The question is which strain along [001] under uniaxial stress brings the band gap of AlInP2 (P-4m2) to 1.88 eV, within 0.01 eV. Each run uses r2SCAN in GPAW 26.7.0. The search is limited to runs at 0, +1, +2 and +3 %.

Run one: 0 %, with 1.92 eV. The first run used the extreme setting and gave a value that is too high, so only settings on one side remain. The next is +1 %, which gives 1.88 eV. With 1.88 eV at +1 %, the target of 1.88 eV is met after two runs.